## Crystals that contain mercury: search by elastic constant C11

This page follows a search among 9 crystals that contain mercury for an elastic constant C11 of 78.41 GPa, within 2.00 GPa. Each candidate gets its own PET-OMAD-S calculation in UPET 0.3.1.

We start from the mean nearest-neighbour distance of each candidate, which earlier calculations provide. These values appear in the table below.

```
candidate   structure  mean nearest-neighbour distance (Å)
Mg2HgS3          P3m1                                 2.46
Li2Ga2HgAs       P3m1                                 2.66
ZnCd2HgS4       P-4m2                                 2.46
Al2HgS4           I-4                                 2.30
AlTlHgTe4         I-4                                 2.70
In2HgSe4          I-4                                 2.61
HgBiAs            R3m                                 2.88
Zn2CdHgSe4       P3m1                                 2.51
Al2HgTe4        P-42m                                 2.67
```

Earlier results for crystals that contain mercury show that those with a larger mean nearest-neighbour distance mostly have a lower elastic constant C11. We use this to guide the choice.

We start with Mg2HgS3, which gives 83.65 GPa.

This is too high, so we move to a crystal with a larger mean nearest-neighbour distance: Zn2CdHgSe4, with 2.51 Å. It gives 77.34 GPa.

The search therefore ends with this crystal as the one we are looking for.